Which strain along [100] under uniaxial stress brings the uniaxial stress of AlB5P6 (Cm) to -4.6 GPa, within 0.4 GPa? The answer is sought with PET-OMat-S in UPET. Calculations are available only at the following settings: -1.6, -0.8, +0.8 and +1.6 %.

At +0.8 %, the result is 2.0 GPa.

So far the result is too high. It is known that more stretching needs more tensile stress. The search therefore continues with -1.6 % and obtains -4.3 GPa.

With this value inside the tolerance, no further runs are needed.